The aim was a band gap of 2.67 eV for GaAlN2 (Cm), within 0.02 eV, by adjusting the biaxial strain in the (100) plane. All runs were PBEsol calculations in VASP. The calculations can only be run at -0.75, 0, +0.75 and +1.5 %.

Starting at 0 %, I obtained 2.91 eV. Since the result is above the target and one run says nothing about the direction, I ran a second calculation at -0.75 %, which came to 3.01 eV.

A linear estimate from the last two points puts the target at roughly +1.80 %, so the next run was at +1.5 %, the closest available setting, giving 2.67 eV. That falls within the tolerance, so no further runs were needed.